Search for a wanted band gap among crystals that contain magnesium

Out of 15 crystals that contain magnesium, one with a band gap of 3.98 eV is wanted, within 0.20 eV. The band gap of each candidate is calculated separately, with r2SCANh in VASP 6.6.1. The structures used here come from an earlier relaxation with PBEsol. The following table gives the mean atomic mass of every candidate. These values are known beforehand.

```
candidate     structure  mean atomic mass (u)
MgTe           wurtzite                 75.95
Mg2Hg2SeS3         P3m1                 78.12
MgGeAs2           I-42d                 61.69
Mg2GeO4           I-42d                 26.46
MgCd2Se3           P3m1                 81.01
MgF2             rutile                 20.77
MgZnCd2O4         P-4m2                 47.31
Mg5ZnO6            Cmmm                 23.57
MgPb2Se2S        Cmc2_1                104.78
MgS           rock salt                 28.18
MgO           rock salt                 20.15
MgGaInO4            R3m                 38.98
MgGeN2            I-42d                 31.24
Mg4SiGeSn2N8         P1                 34.21
MgScS2I           I-4m2                 52.06
```

In earlier results for crystals that contain magnesium, the mean atomic mass and the band gap mostly move in opposite directions, so that a higher mean atomic mass tends to mean a smaller band gap. The candidates are picked with this in mind.

We start with Mg5ZnO6, which gives 4.48 eV. Since the value is too high, the next choice is MgGeN2, with a higher mean atomic mass of 31.24 u. The result is 3.85 eV. This crystal meets the requirement, and the search ends here.